The aim is to find, among 12 crystals of 5 elements, one with a band gap of 3.6 eV (tolerance 0.1 eV). Candidates are calculated one by one using PBE+D3(BJ) in CP2K. All structures were relaxed with PBE in an earlier step, and were not relaxed again for these calculations. The mean atomic mass of each candidate is already known and is listed below.

```
candidate              mean atomic mass (u)
Li4AlGa2InO8 (C2)                     27.31
MgZnHg2Te2Se2 (Pmm2)                 113.00
BaSrZn2N2F2 (P4mm)                    52.72
Ba4Zn2Bi2AsP (Cm)                    120.39
AlGa2InSbAs3 (R3m)                    78.47
BaSr2MgGe2O8 (P-3m1)                  43.58
BaCaAl4Si2Pb2 (P3m1)                  75.59
La4Cu2AgHgSb8 (I-42m)                122.83
AlGa2InSbAs3 (P3m1)                   78.47
Mg2Zn3CdSe5S (P3m1)                   65.34
Li2Al2SiGe3O12 (P1)                   25.29
Mg2ZnCd3Se5S (P3m1)                   73.18
```

Earlier results for crystals of 5 elements show that those with a higher mean atomic mass mostly have a smaller band gap, and this guided the choice of candidates. The first candidate is BaCaAl4Si2Pb2, with a band gap of 0.0 eV. To bring the value up, a candidate with a lower mean atomic mass is needed. Li2Al2SiGe3O12, whose mean atomic mass is 25.29 u, gives 3.6 eV. The result lies within the tolerance, which makes this the crystal being looked for.